The task is to bring the shear modulus of GaIn3P4 (P-43m) to 27 GPa, within 1 GPa, by changing the share of P replaced by Sb. Each run is a PET-MAD-S 1.6 calculation in UPET 0.3.1. The available settings are 25, 50, 75 and 100 %. Runs at any other setting are not possible.

At 100 %, the first run gives 22 GPa. We started at an extreme setting. The value there is too low. This leaves settings on one side only. Next comes 75 %, with a result of 24 GPa.

We moved the right way but not far enough. At 25 % we get 30 GPa. Fit a straight line to the last two points. It predicts the target at about 50 %. So we try 50 %, which gives 27 GPa. That is close enough. 50 % gives 27 GPa, which matches the target of 27 GPa.